Which of 11 crystals that contain nickel has a density of 8.73 g/cm³, within 0.20 g/cm³? The density is calculated with optB88-vdW in CP2K for one candidate at a time. The table below lists the mean atomic mass, already known, for each candidate.

```
candidate     structure  mean atomic mass (u)
NbNiSi4            F222                  44.0
Ni4SiGe3             Pm                  60.1
HfNiSn     half-Heusler                 118.6
Zn2NiPd            Pmmm                  74.0
ZnNi             P4/mmm                  62.0
Al2NiRu         Heusler                  53.4
NiCu5              C2/m                  62.7
ZnNi          CsCl type                  62.0
NiPdAs            P-62m                  80.0
Hf2Ni3Si4          Cmce                  71.7
V2NiS4             C2/m                  41.3
```

Among crystals that contain nickel, a higher mean atomic mass has mostly gone with a higher density in earlier results, and this guides the search.

First comes Zn2NiPd, with a density of 9.17 g/cm³.

Too high a result calls for a lower mean atomic mass, and Hf2Ni3Si4, with 71.7 u, gives 8.72 g/cm³.

Since this is within the tolerance of the target value, this crystal is the one that was looked for, found after two runs.